For Hf3TeSe3S2 (P3m1), we are looking for the biaxial strain in the (0001) plane that gives a density of 6.99 g/cm³ within 0.02 g/cm³. Each run is a rev-vdW-DF2 calculation in CP2K. Runs are only possible at -1.2, 0, +1.2 and +2.4 %.

We started at -1.2 % and got 7.36 g/cm³. Our current value is too high, and stretching a crystal usually lowers its density. That tells us which side to search, so the next setting was 0 %, giving 7.23 g/cm³. From the last two points, a straight line hits the target at roughly +2.2 %. The closest setting on offer is +2.4 %, with a result of 6.99 g/cm³. With that inside the tolerance, we can stop. The search used three runs altogether.